### Screening crystals that contain oxygen by mean nearest-neighbour distance

Which of 9 crystals that contain oxygen has a mean nearest-neighbour distance of 1.793 Å, within 0.010 Å? We calculate the mean nearest-neighbour distance with rev-vdW-DF2 in VASP, one candidate at a time.

For each candidate, the table gives the known mean atomic mass.

| candidate | mean atomic mass (u) |
|---|---|
| BaZrO3 (cubic perovskite) | 55.3 |
| CoSO (P3m1) | 35.7 |
| GaTlO2 (P4mm) | 76.5 |
| LiHO (P4/nmm) | 8.0 |
| Si3GeO8 (C2/m) | 23.7 |
| PdGeO3 (C2/m) | 45.4 |
| ScGe2SbO5 (P3m1) | 43.6 |
| Mn2P2CO2 (C2/m) | 30.8 |
| CuO (rock salt) | 39.8 |

Earlier results for crystals that contain oxygen show that those with a higher mean atomic mass mostly have a larger mean nearest-neighbour distance. We use this to guide the choice.

First we calculate LiHO, which gives a mean nearest-neighbour distance of 1.302 Å. The value is too low. Next comes ScGe2SbO5, whose mean atomic mass of 43.6 u is higher, and it gives 2.040 Å. A straight line through the last two results puts the target at a mean atomic mass of about 31.7 u. Of the candidates left, Mn2P2CO2 comes nearest (30.8 u), and it gives 1.825 Å. Linear estimate: a mean atomic mass of about 28.9 u. Among the remaining crystals, Si3GeO8 (23.7 u) comes nearest, and its result is 1.788 Å. That value matches the target, 1.793 Å, and the search ends after four runs.